My aim in this section is to find the biaxial strain in the (010) plane at which CsCdI2Cl (Pmmm) attains an in-plane stress of -0.183 GPa, to within 0.030 GPa. The calculations were done with PBE, using VASP. Calculations are available only at the following settings: -1, -0.5, +0.5 and +1 %.

At +0.5 %, the starting point, the result is 0.159 GPa. It is known that more stretching needs more tensile stress. With the current value too high, this points me towards -0.5 %, where the result is -0.164 GPa. The result falls within the tolerance, and two runs were enough to reach it.